At which strain along [001] under uniaxial stress does the density of TiN (rock salt) reach 5.327 g/cm³, within 0.005 g/cm³? Calculations with SevenNet-l3i5 in SevenNet 0.13.0 are used to find it. Only the settings -2, -1, 0, +1 and +2 % are available for runs.

Run 1, at 0 %: 5.350 g/cm³. The result so far is too high, and stretching a crystal usually lowers its density. This points to +1 %. Result: 5.325 g/cm³. This matches the target within tolerance. Two runs in total. An interpolation between the runs gives about +0.92 % for exactly 5.327 g/cm³.